At which pressure does SiGeO4 (P6_3) have a mean nearest-neighbour distance of 1.6120 Å, within 0.0010 Å? The calculations below, done with r2SCAN in VASP 6.6.1, answer this. The setup allows runs at 0, 3, 6, 9 and 12 GPa and at no other settings.

Starting at 0 GPa gives 1.6300 Å. The value so far is too high. Since pressure usually brings the atoms closer together, the next run was 3 GPa, which gave 1.6235 Å.

A linear estimate through the last two runs gives about 8.3 GPa. 9 GPa is the nearest setting there, with 1.6114 Å. At 9 GPa the result, 1.6114 Å, meets the target of 1.6120 Å. That took three runs.